## Finding the pressure at which RbPbBr3 (cubic perovskite) reaches a target volume per atom

We look for the pressure at which RbPbBr3 (cubic perovskite) has a volume per atom of 39.06 Å³. A difference of 0.40 Å³ is allowed. The runs use PBE in Quantum ESPRESSO. Only a fixed set of settings can be used. These are 0, 2, 4 and 6 GPa.

We begin with 0 GPa and obtain 42.86 Å³. With the value too high, and knowing that pressure lowers the volume per atom, we choose 4 GPa. This run gives 36.88 Å³. The linear estimate from the last two runs is about 2.5 GPa. The closest setting we can use is 2 GPa. There the result is 39.28 Å³. That is within the tolerance, so the search stops here.